Aim: to find which of 11 crystals that contain indium has a longitudinal speed of sound of 4.35 km/s, within 0.08 km/s. The longitudinal speed of sound is calculated with PBEsol in the unnamed code, one candidate at a time. The volume per atom of each candidate is known from earlier calculations and is listed below.

```
candidate   structure  volume per atom (Å³)
GaIn5SbAs5       P3m1                28.300
Sc3AlInN5         R3m                10.870
In2AsP         Pmn2_1                26.709
GaIn3SbAs3       Amm2                28.367
In2CdS4        spinel                22.806
GaIn3P4            Cm                23.993
InNi2Au        P4/mmm                14.148
LaInGe       P6_3/mmc                25.275
AlIn3Sb3P         R3m                30.620
In6SbAs4P        P3m1                28.728
ScInO3             Cm                12.496
```

The choice is guided by earlier results for crystals that contain indium: in most of them, a larger volume per atom is accompanied by a lower longitudinal speed of sound. Candidate 1: AlIn3Sb3P. Result: 3.95 km/s. The result falls short of the target. The next candidate therefore has a smaller volume per atom: In6SbAs4P (28.728 Å³), which gives 3.97 km/s. This is too low, so a crystal with a smaller volume per atom is taken next: In2AsP, with 26.709 Å³. It gives 4.32 km/s. That identifies the crystal in question, and the search stops here.